A target effective hole mass among sheets that contain selenium

Which of 12 sheets that contain selenium has an effective hole mass of 1.143 mₑ, within 0.090 mₑ? We compute the effective hole mass one candidate at a time with LDA in GPAW 26.7.0. The geometries come from an earlier r2SCAN+D3(BJ) relaxation. Each candidate's band gap, from earlier calculations:

```
candidate            form  band gap (eV)
AlSe             3 layers          1.241
ZrHf4Se10    single layer          0.435
Ga4Se3S          2 layers          1.514
Sb6Te4Se4S       2 layers          0.389
HfPtSe2S2    single layer          0.487
Bi3SbTe3Se3      2 layers          0.455
Ga4TeSeS2        2 layers          0.919
WMoSe4       single layer          1.479
Hf3SeS5      single layer          0.971
HfSe2        single layer          0.469
Hf3Se5S          2 layers          0.542
GaInSe2      single layer          1.436
```

Earlier results for sheets that contain selenium show that those with a larger band gap mostly have a larger effective hole mass, which guides the choice.

Starting with HfPtSe2S2, the effective hole mass comes out as 0.283 mₑ. Too low. Next is Ga4TeSeS2, with the larger band gap of 0.919 eV, giving 0.204 mₑ. Ga4TeSeS2 took the value further from the target despite its band gap, so the rule of thumb has limits here. We continue. Since the value is too low, we pick GaInSe2 with its larger band gap (1.436 eV) and obtain 3.115 mₑ. A straight line through the last two results puts the target at a band gap of about 1.086 eV. Closest among those left is Hf3SeS5 (0.971 eV), which gives 0.216 mₑ. A linear estimate from the last two results points to a band gap near 1.120 eV, so we take AlSe (1.241 eV), the nearest remaining, and get 1.096 mₑ. That matches 1.143 mₑ within tolerance, and this crystal is the one looked for, found after five runs.